This section determines, by PET-OMAD-S calculations in UPET 0.3.1, the biaxial strain in the (001) plane that brings the mean nearest-neighbour distance of Si3Ge3SnC (Pmm2) to 2.191 Å within 0.001 Å. Calculations are available only at the following settings: -3.6, -2.4, -1.2 and 0 %.

The search begins at 0 %, where the value obtained is 2.209 Å. Present result: too high. Relevant relation: stretching a crystal usually moves its atoms apart. Next setting: −2.4 %. Result at −2.4 %: 2.190 Å. With this result the target of 2.191 Å is reached within the tolerance, and the search stops.